**Biaxial strain in its plane and the ionisation energy of ZrTiSn2S8 (single layer)**

We seek the biaxial strain in its plane for which the calculated ionisation energy of ZrTiSn2S8 (single layer) equals 6.930 eV within 0.008 eV. All runs use optB88-vdW in CP2K 2026.2. All calculations used structures previously relaxed with PBE. Only the settings 0, +1, +2 and +4 % can be computed.

We begin at 0 %, which yields 6.856 eV.

An extreme setting was used first, and the value it produced is below the target. Because no setting lies further out, the search proceeds inward to +2 %, which gives 7.002 eV.

A straight line through the last two points puts the target near +1.0 %. We run at +1 %, the nearest available setting, and obtain 6.932 eV.

This is within the tolerance, so the search ends.